Which of 9 crystals that contain silicon has an effective hole mass of 1.437 mₑ, within 0.100 mₑ? The effective hole mass is calculated for one candidate at a time with LAK in VASP. All structures were taken after a relaxation with r2SCAN. Known from earlier work, the band gap of each candidate is shown below.

| candidate | band gap (eV) |
|---|---|
| SiGe8Sn (Cm) | 0.61 |
| Na2MgSiO4 (C222_1) | 4.41 |
| MgZnSiO4 (Cm) | 3.22 |
| SrHfSi3O9 (P-6c2) | 5.22 |
| HfSi2GeO8 (Pm) | 2.84 |
| TiSi2GeO8 (Pm) | 1.99 |
| Si2Sn3 (Cm) | 0.61 |
| ZrSi2GeO8 (Pm) | 2.23 |
| Si2GeSnO8 (Pm) | 3.54 |

Within crystals that contain silicon, earlier results link a larger band gap to a larger effective hole mass in most cases. This points the search to the next candidate.

We begin with Na2MgSiO4. Its effective hole mass comes out as 3.212 mₑ. Since the value exceeds the target, TiSi2GeO8 follows, with a smaller band gap of 1.99 eV. It yields 1.532 mₑ. The search stops here, since this crystal meets the requirement. It took two runs.